Calculations with PBEsol, performed with VASP, are used to establish at which biaxial strain in the (001) plane the maximum zone-centre phonon frequency without LO shift of TiSiO4 (I-4) comes to 1075.27 cm⁻¹ within 1.00 cm⁻¹. The settings open to calculation are restricted to -1, 0, +1 and +2 %.

The starting point is +2 %, for which 1055.03 cm⁻¹ is found. The first run was made at the outermost setting available, and the value it gave lies below the target. Only settings on one side therefore remain, and the next run is made at +1 %, which gives 1063.06 cm⁻¹. Although the value moved towards the target, it did not reach it. The setting is therefore taken further, to 0 %, which gives 1070.92 cm⁻¹. A straight line through the last two runs reaches the target at about -0.6 %. The nearest available setting is -1 %, which gives 1078.31 cm⁻¹. The target of 1075.27 cm⁻¹ lies between the results for the neighbouring settings -1 % and 0 %, but neither result falls within the tolerance. The closest is obtained at -1 %, with 1078.31 cm⁻¹. A linear interpolation between the two results reaches the target at about -0.6 %.